For TaNbCo6 (P-6m2), the biaxial strain in the (0001) plane is varied until the volume per atom reaches 12.01 Å³ within 0.04 Å³. Each run is a PBEsol calculation in GPAW. Results are available for -2.4, -1.2, 0, +1.2 and +2.4 %, and nowhere in between.

The search opens with a run at 0 %, which gives 11.60 Å³.

It is known that stretching a crystal usually gives it more volume. With the current value too low, the next setting is +2.4 %, and it gives 11.98 Å³. This is within the tolerance, so the search ends here.